### Search among crystals with the rock-salt structure for a given shear modulus

Goal: which of 10 crystals with the rock-salt structure has a shear modulus of 131.14 GPa, within 6.00 GPa? Shear modulus calculated one candidate at a time, with PBEsol in ABINIT 10.8.3. Earlier calculations give the formation energy of each candidate. They are listed below.

| candidate | formation energy (eV/atom) |
|---|---|
| PbSe | −0.54 |
| GeSe | −0.24 |
| ScS | −2.03 |
| VN | −1.21 |
| MgSe | −1.26 |
| NaH | −0.21 |
| RbH | −0.19 |
| ZrC | −0.93 |
| NbC | −0.64 |
| HfN | −1.95 |

For crystals with the rock-salt structure, a higher formation energy mostly goes with a lower shear modulus. That is from earlier results. We use it to pick the next candidate.

1. Began with NbC, which gives 214.32 GPa.
2. The value is too high. With a higher formation energy of −0.19 eV/atom, RbH is next and gives 9.12 GPa.
3. Linear estimate for formation energy: −0.46 eV/atom. PbSe is closest among those left, with −0.54 eV/atom. Value 30.40 GPa.

Search stopped. The results so far and the search rule say the wanted crystal should have a formation energy between −0.64 eV/atom and −0.54 eV/atom. No untried candidate falls in that range. Closest result: NbC, with 214.32 GPa.